The question here is at which biaxial strain in the (0001) plane the density of MgZnO2 (R-3m) reaches 5.264 g/cm³, within 0.020 g/cm³. I answered it with rigid-ion Morse calculations in LAMMPS. I could run the calculations only at the following settings: -2.4, -1.2, 0, +1.2 and +2.4 %.

A first run at 0 % resulted in 5.440 g/cm³. It is known that stretching a crystal usually lowers its density. Because the current value was too high, this pointed to +2.4 % as the next setting, and the run there gave 5.266 g/cm³. This is within the tolerance, so the search ended there after two runs.